This page records a search among 11 crystals that contain aluminium for an effective electron mass of 1.659 mₑ (tolerance 0.020 mₑ). Calculations were done one by one with LDA in FLEUR MaX-R8.1. The crystal structures were relaxed with PBE before these calculations.

For each candidate, the minimum direct gap from earlier calculations is as follows.

| candidate | minimum direct gap (eV) |
|---|---|
| AlInO3 (R3m) | 2.16 |
| ScAlN2 (P-4m2) | 2.80 |
| BaHfAl2O6 (P4/mmm) | 2.44 |
| Sc2AlN3 (P-3m1) | 1.75 |
| ScAl2BiO6 (R3) | 2.98 |
| AlIn2N3 (P-3m1) | 0.97 |
| GaAlAs2 (P-4m2) | 0.65 |
| LaAl2BiO6 (Imm2) | 3.11 |
| LaScAl2O6 (Imm2) | 3.64 |
| AlGa2N3 (P-3m1) | 2.21 |
| AlInO3 (R3c) | 2.19 |

The choice follows a trend seen earlier among crystals that contain aluminium, where a larger minimum direct gap mostly goes with a larger effective electron mass.

I started with ScAl2BiO6, which gives 0.624 mₑ.

That is too low, so next is a crystal with a larger minimum direct gap: LaScAl2O6, with 3.64 eV. It gives 1.666 mₑ.

This crystal is the match, and the search is finished after two runs.